**Dependence of the band gap of AlIn3O6 (R3) on biaxial strain in the (11-20) plane**

A target band gap of 2.322 eV, with a tolerance of 0.007 eV, is set for AlIn3O6 (R3). The required biaxial strain in the (11-20) plane is located by calculations with r2SCAN in VASP. Only the settings 0, +0.5, +1 and +1.5 % are available for runs.

A value of 2.409 eV results from the initial run at 0 %. +0.5 % was chosen next and gave 2.369 eV. It was selected because the first run, made at an extreme setting, gave a value that was too high, which leaves only the settings on one side. A straight-line estimate through the last two points gives about +1.09 %. The nearest available setting is +1 %, and it yields 2.324 eV. The target of 2.322 eV is thereby met within the tolerance. No further runs are needed.

The table below lists every run described above, in the order performed.

```
strain (%)  band gap (eV)
0                   2.409
0.5                 2.369
1                   2.324
```